Candidates: 10 crystals that contain silicon. Target Debye temperature: 430.50 K, within 30.00 K. Method: WC in SIESTA, one candidate at a time. Earlier calculations supply the volume per atom for each candidate. The table below gives them.

| candidate | structure | volume per atom (Å³) |
|---|---|---|
| SiC | zinc blende | 10.52 |
| SiC | wurtzite | 10.49 |
| NbWSi | P-62m | 15.32 |
| MgCdSi2As4 | I-4 | 23.99 |
| WSi2 | I4/mmm | 13.48 |
| MoSi2 | I4/mmm | 13.45 |
| Si5Sn3 | P-43m | 25.38 |
| FeSi | P2_13 | 10.77 |
| Li2HgSiSe4 | I-42m | 23.56 |
| MoSi2 | P6_222 | 13.39 |

Earlier results cover crystals that contain silicon. In these, the Debye temperature is mostly lower where the volume per atom is larger. The search uses this as a guide.

The opening candidate, WSi2, yields 614.16 K. The result exceeds the target. So the search moves to a larger volume per atom, picking NbWSi (15.32 Å³). The result is 444.12 K. This is the crystal that was looked for. The search took two runs.